The goal is a minimum direct gap of 3.605 eV for Mg2TiSiO6 (R3), give or take 0.009 eV. The question is what pressure gets there. We use PBE calculations in ABINIT to find out. Runs were possible at a fixed set of settings only. These were 0, 3, 6 and 9 GPa.

A first calculation at 3 GPa gives 3.536 eV. This falls short of the target. A single run cannot show the trend, so we test 9 GPa. It gives 3.628 eV.

The target lies between the results at 3 GPa and 9 GPa. So we try 6 GPa, which lies in between. It gives 3.584 eV. So the search stops here. The results for 6 GPa and 9 GPa, which are neighbours, enclose 3.605 eV. Still, neither is within the tolerance. The closer result belongs to 6 GPa: 3.584 eV. A straight line between the two would meet the target at about 7.4 GPa.

The following table gathers the runs described above, in the order they were done.

\begin{tabular}{lr}
\hline
pressure (GPa) & minimum direct gap (eV) \\
\hline
3 & 3.536 \\
9 & 3.628 \\
6 & 3.584 \\
\hline
\end{tabular}